Tuning the band gap of TlBiS2 (R-3m) by share of Tl replaced by K

TlBiS2 (R-3m): which share of Tl replaced by K gives a band gap of 1.36 eV, to within 0.05 eV? Calculations with r2SCAN in the unnamed plane-wave code should answer this. The available settings are 0, 33.3, 66.7 and 100 %. No runs are possible between or beyond them.

At 100 % the result is 1.78 eV.

An end setting was used first and its value is too high. Only one side is left to search, and 66.7 % comes next, with 1.39 eV. That meets the target of 1.36 eV within tolerance. No further runs needed.